CsLaCl4 (R-3m): reaching a target mean nearest-neighbour distance by varying the pressure

The question here is at which pressure the mean nearest-neighbour distance of CsLaCl4 (R-3m) reaches 2.9195 Å, within 0.0050 Å. Calculations with rSCAN in GPAW 26.7.0 answer it. Keep in mind that we can only run the calculations at 0, 1.5, 3, 4.5 and 6 GPa, so the answer has to be one of those settings.

Starting at 0 GPa, the value is 2.9524 Å. The current result is too high, and pressure usually brings the atoms closer together. Putting those two together, the next setting to try was 3 GPa. It gave 2.8911 Å. The last two points, joined by a straight line, hit the target at about 1.6 GPa. The nearest setting to that is 1.5 GPa, which comes out at 2.9184 Å. That is within the tolerance, so the search stops here.